This search concerns ZnPb3S4 (R-3m). We want its mean nearest-neighbour distance to come to 2.7694 Å, within 0.0040 Å, by choosing the pressure. Each setting is calculated with PBE+D3(BJ) in CP2K. Only a fixed set of settings is available. These are 0, 2, 4 and 6 GPa.

The first setting tried is 0 GPa. It yields 2.8202 Å. The result so far is too high. We know that pressure usually brings the atoms closer together. So the next run uses 2 GPa. It gives 2.7926 Å. Draw a straight line through the last two results. It meets the target near 3.7 GPa. The closest setting we can use is 4 GPa, which gives 2.7677 Å. The tolerance is met. The search took three runs in total.